# Which biaxial strain in the (001) plane gives the target maximum zone-centre phonon frequency without LO shift for Sr2TiO4 (I4/mmm)

The question was at which biaxial strain in the (001) plane the maximum zone-centre phonon frequency without LO shift of Sr2TiO4 (I4/mmm) reached 645.38 cm⁻¹, within 4.00 cm⁻¹. I answered it with calculations using PBEsol in VASP. The set of settings open to calculation was -3, -2, -1 and 0 %, and nothing else.

Starting at 0 %, I got 556.91 cm⁻¹. The result from the first run, made at an end setting, was too low. Because no setting existed past that end, the search could only continue in one direction, and -1 % gave 579.64 cm⁻¹. A linear estimate from the previous two points gave about -3.9 %. I ran the nearest available setting, -3 %, which gave 646.35 cm⁻¹. With that run inside the tolerance, the search was complete after three runs.